**In search of the right biaxial strain in its plane: the ionisation energy of Zr4Se7S (single layer)**

Calculations with WC, performed in GPAW, are used to locate the biaxial strain in its plane at which Zr4Se7S (single layer) has an ionisation energy of 5.556 eV, within 0.020 eV. The crystal structures used here had previously been relaxed with PBE. Calculations are available only at the following settings: -1.5, 0, +1.5 and +3 %.

An initial run is made at 0 %, and it gives 5.706 eV.

Because the value is above the target and its trend is not yet known, the next run is placed at −1.5 %. It gives 5.569 eV.

This meets the target within the tolerance, and two runs were needed in all.